At what strain along [1-100] under uniaxial stress does the mean nearest-neighbour distance of Ti2AlCuO6 (R3) reach 1.8937 Å, to within 0.0008 Å? We answer this with calculations using r2SCAN in the unnamed code. We are restricted to the settings -3, -2, -1 and 0 %, and no other runs can be performed.

The first run, at -2 %, gives 1.8881 Å. At this stage the value is too low. It is known that stretching a crystal usually moves its atoms apart, and so the setting 0 % should bring the value closer to the target. The run gives 1.8984 Å. A straight line through the last two runs reaches the target at about -0.9 %. The nearest available setting is -1 %, and it gives 1.8935 Å. This is within the tolerance of the target, so the search ends here.